**The biaxial strain in the (001) plane that gives PbSe (rock salt) a chosen density**

For PbSe (rock salt), the density depends on biaxial strain in the (001) plane. The aim is a value of 8.80 g/cm³, within 0.02 g/cm³. The calculations are done with LDA in CP2K 2026.2. The settings at which a calculation may be performed are restricted to -2.4, -1.6, -0.8 and 0 %.

Start at -0.8 %. The result is 8.92 g/cm³.

So far the result was too high. It is known that stretching a crystal usually lowers its density. That pointed to 0 % as the next setting. The run gave 8.79 g/cm³. The value is close enough to the target. No further runs are needed.